We want the maximum zone-centre phonon frequency without LO shift of K3BrCl2 (P-3m1) to be 126 cm⁻¹, give or take 1 cm⁻¹. The setting we change is the biaxial strain in the (0001) plane. Each run is a PBE calculation in GPAW. Pick from -2, -1, 0, +1 and +2 %. Those are the only settings we can run.

The first try is at 0 %, and it gives 123 cm⁻¹. The result is too low. To see which way to go, we need a second run. At -2 % we get 129 cm⁻¹.

Draw a straight line through the last two results. It hits the target near -1.0 %. We run at -1 %, the closest setting we have, and get 126 cm⁻¹. That falls within the tolerance. We are done after three runs.

All the runs above are gathered in the next table. The order is the order in which they were run.

```
strain (%)  max. phonon at Γ, no LO shift (cm⁻¹)
0                                            123
-2                                           129
-1                                           126
```